# Finding the biaxial strain in the (010) plane that gives Ge6TeSe5 (C2/m) its target density

At which biaxial strain in the (010) plane does the density of Ge6TeSe5 (C2/m) hit 5.847 g/cm³, within 0.010 g/cm³? We find out by running r2SCAN calculations in VASP 6.6.1. The settings available for runs are -3, -2, -1 and 0 %, and only those.

Starting point: 0 %, which gives 5.657 g/cm³. So far the result is too low. We know that stretching a crystal usually lowers its density, so that points to -2 % as the next setting. It gives 5.845 g/cm³. That is inside the tolerance, so the search stops here after two runs.